Biaxial strain in the (0001) plane as a control on the strain normal to the plane of Zn7Se3S4 (R3m)

This section traces a search for the biaxial strain in the (0001) plane at which the strain normal to the plane of Zn7Se3S4 (R3m) equals -1.2 %, within 0.2 %, based on Stillinger-Weber calculations performed in LAMMPS 22 Jul 2025. It should be kept in mind that the calculations were restricted to -2.4, -1.2, +1.2 and +2.4 %.

We begin at -1.2 %, where the calculation yields 1.1 %. The current value is too high, and the physics offers a clear guide here: a crystal that is stretched in a plane usually gets thinner across it. Following this, the search turns to +2.4 %, where the value is -2.2 %. A linear estimate from the last two results places the target near +1.3 %. We therefore run at +1.2 %, the closest available setting, and obtain -1.1 %. With the result now inside the tolerance, the search ends. It required three runs in all.